At which biaxial strain in the (010) plane does the band gap of Ti2N2O (Cmc2_1) reach 3.799 eV, to within 0.006 eV? Calculations with GLLB-SC in GPAW answer the question. The atomic positions and cell shapes were taken from PBEsol relaxations done beforehand. The available runs cover -1.5, -0.75, 0, +0.75 and +1.5 % and nothing in between.

A first run at 0 % returns 3.836 eV. To see which way the value moves after a first result that is too high, we add a run at -1.5 % and obtain 3.883 eV.

A linear estimate from the last two results points to about +1.18 %. We run the nearest available setting, +1.5 %, and get 3.760 eV. Treating the change between the last two runs as linear, we expect the target near +0.55 %. The run at +0.75 %, the nearest available, gives 3.802 eV. The run at +0.75 % gives 3.802 eV, close enough to 3.799 eV, and the search ends after four runs.